### Searching crystals with the rutile structure for a wanted maximum zone-centre phonon frequency without LO shift

Among 12 crystals with the rutile structure, we look for a maximum zone-centre phonon frequency without LO shift of 708 cm⁻¹. Anything within 10 cm⁻¹ will do. The maximum zone-centre phonon frequency without LO shift comes from PBE calculations in GPAW, done for one candidate after another.

We already know the volume per atom of every candidate from earlier calculations. Here they are.

```
candidate  volume per atom (Å³)
PbO2                     14.639
TiO2                     10.692
GeO2                      9.770
ZrO2                     12.970
SiO2                      8.138
WO2                      11.245
NiF2                     11.569
OsO2                     10.787
SnO2                     12.487
VF2                      12.821
RuO2                     10.600
FeCl2                    21.096
```

Among crystals with the rutile structure, a larger volume per atom mostly goes with a lower maximum zone-centre phonon frequency without LO shift. This guides our choice.

Our first calculation is for PbO2. It gives 590 cm⁻¹. With the result below the target, the search moved to SnO2, whose volume per atom is smaller at 12.487 Å³, and obtained 712 cm⁻¹. So this is the crystal that matches the target of 708 cm⁻¹. The search ends.